### Solution: picking one of the crystals that contain iridium with a set volume per atom

The task is to find, among 10 crystals that contain iridium, one with a volume per atom of 11.0 Å³ within 0.2 Å³. Each candidate is calculated in turn with vdW-DF-cx in SIESTA 5.4.2. For all candidates, the mean atomic mass is given below:

| candidate | structure | mean atomic mass (u) |
|---|---|---|
| FeIr3 | Cu3Au type | 158.1 |
| IrO2 | rutile | 74.7 |
| PdIrO2 | R-3m | 82.7 |
| LiIn2Ir | Heusler | 107.2 |
| Co7Ir | Fmmm | 75.6 |
| NbIr | P4/mmm | 142.6 |
| AlIr | CsCl type | 109.6 |
| KLuIrO4 | I4mm | 67.2 |
| TiMnIr2Br12 | C2 | 90.4 |
| Al3CoNiIr | P3m1 | 65.1 |

To choose the next candidate, use the trend seen earlier for crystals that contain iridium: those with a higher mean atomic mass mostly have a larger volume per atom.

The first candidate is PdIrO2, with a volume per atom of 12.5 Å³. That is too high, so a crystal with a lower mean atomic mass comes next: Co7Ir, with a mean atomic mass of 75.6 u. It gives 11.0 Å³. The search therefore ends here, after two runs, with the crystal that reaches 11.0 Å³.